The aim was to find the biaxial strain in the (0001) plane that brings the volume per atom of Al2Ga2Sb3As (R3m) to 27.78 Å³, within a tolerance of 0.03 Å³, on the basis of MACE-MPA-0 calculations carried out in MACE 0.3.16. Runs can be carried out only at -1.5, -1, -0.5 and 0 %, with no intermediate settings.

At 0 %, the initial run returns 28.37 Å³.

It is known that stretching a crystal usually gives it more volume. As the value reached so far is too high, the search moves to the side this points to, where -1 % gives 27.97 Å³.

The linear estimate based on the last two runs is about -1.47 %, and the closest setting that can be used, -1.5 %, gives 27.77 Å³.

With this result inside the tolerance, the search stops, having taken three runs in total.